Finding a crystal with the right transverse speed of sound among crystals with the zinc-blende structure

Which of these 10 crystals with the zinc-blende structure has a transverse speed of sound of 2.149 km/s? We accept anything within 0.200 km/s and check candidates one by one with PET-OMat-S+D3(BJ) calculations in UPET 0.3.1.

Here is the mean atomic mass of each candidate, known before the search starts.

| candidate | mean atomic mass (u) |
|---|---|
| AlN | 20.49 |
| CdTe | 120.00 |
| BN | 12.41 |
| ZnSe | 72.18 |
| HgTe | 164.09 |
| GaN | 41.87 |
| CdS | 72.23 |
| AlAs | 50.95 |
| InSb | 118.29 |
| BP | 20.89 |

Earlier results for crystals with the zinc-blende structure show that those with a higher mean atomic mass mostly have a lower transverse speed of sound, and we use this to guide the choice.

1. We start with AlAs, and its transverse speed of sound comes out as 3.265 km/s.
2. Too high. ZnSe, whose mean atomic mass is 72.18 u, is higher in mean atomic mass and gives 2.276 km/s.

So ZnSe is our crystal, with 2.276 km/s, close enough to 2.149 km/s. We needed two runs.